### Locating the pressure that yields a desired Drude plasma energy for Lu (hcp)

For Lu (hcp), we vary the pressure until the Drude plasma energy matches 4.6 eV to within 0.1 eV, calculated with r2SCAN in the unnamed plane-wave code. Calculations are available only at 0, 2, 4 and 8 GPa.

The search begins at 0 GPa, with a result of 4.1 eV. The first run used a setting at one end of the available range and gave a value below the target, so only settings on one side remain. The next run, at 4 GPa, gives 4.5 eV. The search is complete after two runs, since this value matches the target within the tolerance.